**Selection from crystals that contain tin by bulk modulus**

Calculations with MACE-MPA-0 in MACE 0.3.16 were made, one candidate at a time, to find which of 13 crystals that contain tin had a bulk modulus of 80 GPa within 5 GPa.

The candidates, with their mean nearest-neighbour distance from earlier calculations, were as follows.

```
candidate    structure  mean nearest-neighbour distance (Å)
Cu3Ag3Sn2        P-6m2                                 2.81
Ni3CuAg2Sn2         Pm                                 2.61
Li2ZnSnS4          I-4                                 2.39
GeSn2S3          P-3m1                                 2.84
Ni3Cu3Sn2        P-6m2                                 2.60
SiGeSn2O8         Imm2                                 1.87
MgSnSe2         P4/mmm                                 2.91
KYSn2O6         P4/mmm                                 2.19
ZnCuAgSnS4         I-4                                 2.37
Ni2CuSn           Pmm2                                 2.61
BaSnSO6          F-43m                                 1.88
Si4SnC              Cm                                 2.13
Si2SnC3           P3m1                                 1.93
```

Earlier results for crystals that contain tin showed that those with a larger mean nearest-neighbour distance mostly had a lower bulk modulus. This guided the choice of candidates.

The search began with GeSn2S3, which gave 63 GPa.

The result was too low. Next came Cu3Ag3Sn2, with a smaller mean nearest-neighbour distance of 2.81 Å, which gave 78 GPa.

This one fell within the tolerance and was taken as the result of the search for 80 GPa.